Among 10 crystals that contain tin, we look for one whose band gap comes to 1.27 eV within 0.09 eV, calculating the band gap with PW91 in SIESTA for one candidate after another. Before these calculations were made, the structures had been relaxed with a different method, PBEsol.

The mean atomic mass is already known for every candidate and is listed in the table below.

```
candidate,structure,mean atomic mass (u)
ZrSnPb2O6,P4/mmm,72.03
Ni3Ag2Sn2,C2/m,89.89
MgCd3SiSnO8,R3m,45.45
WSnO5,Amm2,54.65
SrSnP,P4/nmm,79.10
Si3SnC4,Cm,31.38
Sn5TeSe2S2,R-3m,94.32
Ba2ZrSnO6,I4/m,58.06
Cu2AgSn,Pmmn,88.42
SnC,wurtzite,65.36
```

Earlier results for crystals that contain tin show that those with a higher mean atomic mass mostly have a smaller band gap. This guides the choice among the candidates.

1. For the first candidate, Ba2ZrSnO6, the band gap is found to be 4.00 eV.
2. This is too high, so a crystal with a higher mean atomic mass comes next: Sn5TeSe2S2, whose mean atomic mass is 94.32 u. It gives 0.00 eV.
3. Taking the last two results as lying on a straight line, one expects the target near a mean atomic mass of 82.81 u. We therefore calculate SrSnP, whose mean atomic mass of 79.10 u is the closest left, and obtain 0.00 eV.
4. The value is below the target, and the next candidate is therefore SnC, whose mean atomic mass of 65.36 u is lower. Its result is 1.22 eV.

That agrees with 1.27 eV within the tolerance, so this crystal is the one we were looking for.